## The pressure required for a prescribed volume per atom in SiGeSn2 (R3m)

I ask at which pressure the volume per atom of SiGeSn2 (R3m) reaches 26.96 Å³, within 0.03 Å³, and answer this with PBEsol calculations in GPAW. For this question I was limited to 0, 0.5, 1 and 1.5 GPa.

My first run, at 0.5 GPa, gives 27.40 Å³. At this point my result was too high. It is known that pressure lowers the volume per atom, so the next setting I chose was 1 GPa, and it yielded 27.17 Å³.

A linear estimate from the last two points gives about 1.46 GPa. I therefore run at 1.5 GPa, the nearest available setting, and get 26.95 Å³. This matches the target of 26.96 Å³ within the tolerance, so I stopped the search after three runs.